Biaxial strain in the (10-10) plane needed for a chosen volume per atom in LuYAl2O6 (P-3m1)

Question: at which biaxial strain in the (10-10) plane does the volume per atom of LuYAl2O6 (P-3m1) come to 11.59 Å³, within 0.01 Å³? I answer it with MACE-MPA-0+D3(BJ) calculations in MACE. The available settings are -0.8, 0, +0.8 and +1.6 %, and nothing in between.

I start at 0 %. It gives 11.51 Å³.

The value so far is too low. Since stretching a crystal usually gives it more volume, I moved to +0.8 %, which gave 11.59 Å³.

That is within the tolerance, so I stop here.